Lattice parameter a of Sr2ZnN2 (I4/mmm) as a function of pressure

We search for the pressure that brings the lattice parameter a of Sr2ZnN2 (I4/mmm) to 3.790 Å within 0.020 Å, using PBEsol in VASP 6.6.1. The available runs cover 0, 5, 10 and 20 GPa and no settings in between.

The search begins at 0 GPa, which gives 3.826 Å. The current result is too high, and pressure usually shortens the lattice parameters. The search therefore tries 5 GPa next and obtains 3.740 Å. The available settings do not include one that hits the target. Settings 0 GPa and 5 GPa are adjacent and their results enclose 3.790 Å, but both miss the tolerance. Setting 0 GPa gives the closer value, 3.826 Å. A straight line through the two results crosses the target at about 2.1 GPa.